The aim is to identify, among 14 films with (11-20) faces, a crystal whose density of states near the Fermi level is 0.56 states/eV per atom within 0.03 states/eV per atom. Calculations with PBEsol in Quantum ESPRESSO are performed on one candidate at a time.

Earlier calculations provide the mean nearest-neighbour distance of each candidate, as listed in the following table.

| candidate | crystal structure | film | mean nearest-neighbour distance (Å) |
|---|---|---|---|
| Zr2Ti2CN3(11-20) | R3m | 4.7 Å | 2.10 |
| SiGe2Pb(11-20) | P3m1 | 6.2 Å | 2.51 |
| LaCu2(11-20) | P6/mmm | 6.4 Å | 2.61 |
| Sc2V(11-20) | P-6m2 | 11.7 Å | 2.77 |
| NiMoP2(11-20) | P6_3/mmc | 6.6 Å | 2.24 |
| NiPtTe2(11-20) | R3m | 5.8 Å | 2.50 |
| W3SbP2(11-20) | – | 10 Å, Sb at the surface | 2.48 |
| NbN(11-20) | – | 9 Å, Nb at the surface | 2.14 |
| Sc2CuGeN4(11-20) | P-6m2 | 8.5 Å | 1.92 |
| Co2NiSi6(11-20) | P-3m1 | 5.6 Å | 2.28 |
| NiSe(11-20) | R3m | 9.8 Å | 2.32 |
| CoNiPt(11-20) | P3m1 | 3.9 Å | 2.38 |
| FePt(11-20) | R-3m | 6.7 Å | 2.57 |
| HfAs(11-20) | P6_3/mmc | 5.6 Å | 2.56 |

Earlier results for films with (11-20) faces show that those with a larger mean nearest-neighbour distance mostly have a higher density of states near the Fermi level, and this tendency guides the choice of candidates. The first calculation concerns Sc2CuGeN4(11-20) and yields a density of states near the Fermi level of 0.13 states/eV per atom. Because this value is below the target, the next calculation concerns NiMoP2(11-20), whose mean nearest-neighbour distance is larger, at 2.24 Å. It returns 0.55 states/eV per atom. This crystal thus satisfies the condition of the search, which ends here.